Which of 15 crystals with the zinc-blende structure has a band gap of 1.8 eV, to within 0.1 eV? Each candidate is calculated in turn with r2SCAN in GPAW 26.7.0. All structures used here had previously been relaxed with PBEsol.

Known values of mean atomic mass for the candidates are as follows.

```json
[
  {"candidate": "NbN", "mean atomic mass (u)": 53.5},
  {"candidate": "CuCl", "mean atomic mass (u)": 49.5},
  {"candidate": "CdTe", "mean atomic mass (u)": 120.0},
  {"candidate": "InN", "mean atomic mass (u)": 64.4},
  {"candidate": "BeS", "mean atomic mass (u)": 20.5},
  {"candidate": "SiC", "mean atomic mass (u)": 20.0},
  {"candidate": "GeSn", "mean atomic mass (u)": 95.7},
  {"candidate": "CdS", "mean atomic mass (u)": 72.2},
  {"candidate": "NiSb", "mean atomic mass (u)": 90.2},
  {"candidate": "SiGe", "mean atomic mass (u)": 50.4},
  {"candidate": "ZnS", "mean atomic mass (u)": 48.7},
  {"candidate": "CuI", "mean atomic mass (u)": 95.2},
  {"candidate": "PtSi", "mean atomic mass (u)": 111.6},
  {"candidate": "WC", "mean atomic mass (u)": 97.9},
  {"candidate": "SnP", "mean atomic mass (u)": 74.8}
]
```

For crystals with the zinc-blende structure, previous results suggest that the band gap is mostly smaller when the mean atomic mass is higher, and the candidates are chosen with this in mind.

1. The first candidate is PtSi, with a band gap of 0.0 eV.
2. As the result is too low, the search moves to a lower mean atomic mass, choosing InN (64.4 u). This gives 0.0 eV.
3. Too low, so SiC is chosen next for its lower mean atomic mass of 20.0 u. Its result is 1.7 eV.

This is the crystal that matches 1.8 eV, so the search finishes here.